One of 10 sheets that contain tungsten with an effective hole mass of 1.029 mₑ, within a tolerance of 0.030 mₑ, is sought. The candidates are calculated in turn with r2SCAN+D3(BJ), using GPAW 26.7.0.

The table below lists the band gap of the candidates, as obtained in earlier calculations.

```
candidate          form  band gap (eV)
WMoTe2S2       3 layers           1.13
WMoTeSe3   single layer           1.42
WMoSe4         2 layers           1.35
WSeS       single layer           1.85
W3SeS5         2 layers           1.34
WTeSe          3 layers           0.35
WMo3S8         2 layers           1.27
W2TeSe2S   single layer           1.58
W3MoS8         2 layers           1.39
W3MoTeS7       2 layers           1.07
```

The choice is guided by a trend seen in earlier results for sheets that contain tungsten: among them, a larger band gap mostly goes with a smaller effective hole mass. The first candidate is WMoTe2S2, for which an effective hole mass of 2.570 mₑ is obtained. Since the value exceeds the target, a candidate with a larger band gap is chosen, namely W2TeSe2S (1.58 eV). The calculation yields 0.480 mₑ. A linear estimate from the last two results puts the target at a band gap of about 1.46 eV. The closest remaining candidate is WMoTeSe3 (1.42 eV), for which 0.547 mₑ is obtained. The value is too low. The next candidate is therefore WMo3S8, whose band gap is smaller, at 1.27 eV, and for which 1.047 mₑ is obtained. The target of 1.029 mₑ is met within the tolerance, and the search among the crystals ends here.